It is asked at which share of Ni replaced by Ir the density of NiSi2 (fluorite) reaches 8.9 g/cm³, within 0.2 g/cm³. The question is answered by calculations with PBEsol in Quantum ESPRESSO. The settings open to calculation are restricted to 0, 25, 50, 75 and 100 %.

The search is begun at 0 %, where 4.9 g/cm³ is obtained. A value that is too low was obtained in the first run, which used the end point of the range of settings. The remaining settings all lie on one side of it, and 25 % is taken next. It gives 6.1 g/cm³.

A straight line drawn through the last two points meets the target at about 83 %. The next run is carried out at the nearest available setting, 75 %, with the result 8.1 g/cm³. From a straight line through the two most recent results, the target is expected at about 95 %. At 100 %, the closest setting available, 9.0 g/cm³ is obtained. The tolerance is thereby met, and no further runs are needed.

All runs described in the preceding paragraphs are collected in the following table, in the order in which they were performed.

| share replaced (%) | density (g/cm³) |
|---|---|
| 0 | 4.9 |
| 25 | 6.1 |
| 75 | 8.1 |
| 100 | 9.0 |